We want the pressure that brings the volume per atom of SiHCl2 (P2_1/c) to 17.14 Å³, allowing 0.30 Å³ either way. Calculations with r2SCAN+rVV10 in the unnamed code settle this. The workflow supports runs at 0, 2, 4 and 6 GPa and at no other settings.

The first run, at 4 GPa, gives 18.11 Å³. With the value too high at this point, the physics helps: pressure lowers the volume per atom. Following that, the next setting is 6 GPa, which gave 17.16 Å³. That is within the tolerance, so the search stops here.